**Solution sheet: formation energy of crystals of space group Pc that contain oxygen**

Which of 16 crystals of space group Pc that contain oxygen has a formation energy of -3.448 eV/atom, within 0.070 eV/atom? The formation energy is calculated for one candidate at a time, with MACE-MPA-0 in MACE 0.3.16.

We already have the mean nearest-neighbour distance of each candidate from earlier calculations. They are listed below.

| candidate | mean nearest-neighbour distance (Å) |
|---|---|
| SnSiO4 | 1.7454 |
| ZnCdSiGeO6 | 1.8952 |
| Na2BeSiO4 | 1.8211 |
| TaBiP4O10 | 1.6733 |
| ZrTiO4 | 1.9278 |
| TaAsP4O10 | 1.6529 |
| TiNbO4 | 2.0056 |
| TaAsO4 | 1.8693 |
| Na2ZnSiO4 | 1.8593 |
| TaSbP4O10 | 1.6668 |
| HfTiO4 | 1.9251 |
| LuTaO4 | 1.9686 |
| Na2MgSiO4 | 1.8596 |
| Li2GeSnN2O2 | 1.8821 |
| ZrGeO4 | 1.8841 |
| ScIn3O6 | 2.1373 |

The rule for crystals of space group Pc that contain oxygen is simple. A larger mean nearest-neighbour distance mostly comes with a lower formation energy. So mean nearest-neighbour distance guides the search.

Start with TaAsP4O10. The result is -1.837 eV/atom.

Too high. Next is LuTaO4, whose mean nearest-neighbour distance is larger (1.9686 Å). The result is -3.450 eV/atom.

This is the crystal we were looking for.